**The mean nearest-neighbour distance of crystals of space group Pmm2 that contain copper and the search for a target value**

To find the crystal among 12 crystals of space group Pmm2 that contain copper whose mean nearest-neighbour distance is 2.6062 Å, within 0.0300 Å, the candidates were calculated one by one with MACE at the MACE-MPA-0 level. Each candidate is listed below together with its mean atomic mass, which was known in advance.

| candidate | mean atomic mass (u) |
|---|---|
| FeCo2Ni4Cu | 59 |
| Cu3Pd3Sn2 | 93 |
| InCuSn2O6 | 51 |
| GaCuSn2O6 | 47 |
| NiCu4PdSn2 | 82 |
| ScCuSO | 39 |
| Al6Co2NiCuRh2 | 51 |
| ZrCrCu6 | 66 |
| CuRu3 | 92 |
| AlCuSn2O6 | 42 |
| CuPd3Sn2Bi2 | 130 |
| RbTiCuPN | 48 |

Earlier results for crystals of space group Pmm2 that contain copper show that those with a higher mean atomic mass mostly also have a larger mean nearest-neighbour distance, and this trend was used to guide the choice of candidates. The first candidate is FeCo2Ni4Cu, whose mean nearest-neighbour distance comes out as 2.4911 Å. Since the result is too low, I chose a crystal with a higher mean atomic mass next, namely ZrCrCu6 (66 u), and it gives 2.5868 Å. This is close enough to the target of 2.6062 Å, so this crystal is the one that was sought, found after two runs.